The task is to find, among 9 crystals of space group I4/mmm that contain silicon, a crystal with a shear modulus of 75 GPa give or take 4 GPa. We work through the candidates one by one, using PBE in CP2K 2026.2. The table below gives the volume per atom for each candidate, taken from earlier calculations.

```
candidate  volume per atom (Å³)
SrLi2Si2                  21.22
YNi2Si2                   15.09
CoIr2Si6                  14.68
CoPd2Si6                  15.05
SrIn2Si2                  25.20
YPd2Si2                   17.27
CoPt2Si6                  15.09
MoSi2                     13.60
TaSi2                     14.69
```

Earlier results for crystals of space group I4/mmm that contain silicon show that those with a larger volume per atom mostly have a lower shear modulus. We use this to guide the choice among the candidates. Our first calculation is for MoSi2, with a result of 182 GPa. The value lies above the target, so we turn to YPd2Si2, whose volume per atom of 17.27 Å³ is larger. It comes out at 54 GPa. Too low. The next candidate should have a smaller volume per atom, so we pick YNi2Si2, with 15.09 Å³, and get 72 GPa. So this crystal is the one we were searching for, and we can stop here.